The search looks for the biaxial strain in the (001) plane that brings the strain normal to the plane of Al4GaP5 (I-4m2) to 0.976 % within 0.100 %, using GFN1-xTB calculations in tblite. Each run must use one of the following settings: -1, -0.5, +0.5 and +1 %.

At +1 %, the first calculation gives -1.008 %. With the value too low, the search moves toward -0.5 % because a crystal that is stretched in a plane usually gets thinner across it. That run gives 0.500 %. From a straight line through the last two results, the target lies near -0.97 %. At -1 %, the closest available setting, the result is 0.993 %. The target is met at -1 %, with 0.993 %.